### Ga2O3 (C2/m): adjusting biaxial strain in the (010) plane to reach a set minimum direct gap

This search aimed to find the biaxial strain in the (010) plane that brings the minimum direct gap of Ga2O3 (C2/m) to 2.39 eV, within 0.01 eV. All runs used PBEsol in VASP 6.6.1. Calculations could be set up at -3, -2, -1 and 0 % and at no other settings.

We started at 0 %, which gave 2.23 eV. After the first run at the end of the range gave too low a value, the only settings left were on one side of it. We ran -1 % next. The result was 2.31 eV.

The last two runs, joined by a straight line, pointed to about -2.0 %. The next run was at -2 %, the nearest available setting, and gave 2.36 eV. From a linear estimate through the last two runs, the target lay at about -2.6 %. We ran the nearest available setting, -3 %, and got 2.40 eV. This was close enough to 2.39 eV, which ended the search after four runs.

All runs described above are listed below in the order in which they were made.

| strain (%) | minimum direct gap (eV) |
|---|---|
| 0 | 2.23 |
| -1 | 2.31 |
| -2 | 2.36 |
| -3 | 2.40 |